To find the crystal among 11 crystals of space group I4/mmm whose phonon-limited resistivity at 300 K is 37 μΩ cm, within 1 μΩ cm, the candidates were calculated one by one with the unnamed code at the r2SCAN level. For each of the candidates, the Drude plasma energy had already been calculated previously, and the values are listed below.

```
candidate  Drude plasma energy (eV)
AuPt3                          5.96
NbNi3                          4.25
TaW2                           6.59
WGe2                           2.84
VW2                            6.94
V3Cu2                          3.92
CaNi2Ge2                       5.34
NbW2                           6.92
Cu2Pd                          6.72
Cu3Sn                          7.72
Ag3Au                          8.41
```

For crystals of space group I4/mmm, earlier results indicate that a higher Drude plasma energy usually goes together with a lower phonon-limited resistivity at 300 K. This helped in deciding which candidate to try.

The first calculation was done for Ag3Au, and the result is 3 μΩ cm.

Because the last result is too low, V3Cu2 was taken next, as its Drude plasma energy of 3.92 eV is lower, and the calculation gives 37 μΩ cm.

That is within the tolerance, which identifies this crystal as the one being searched for.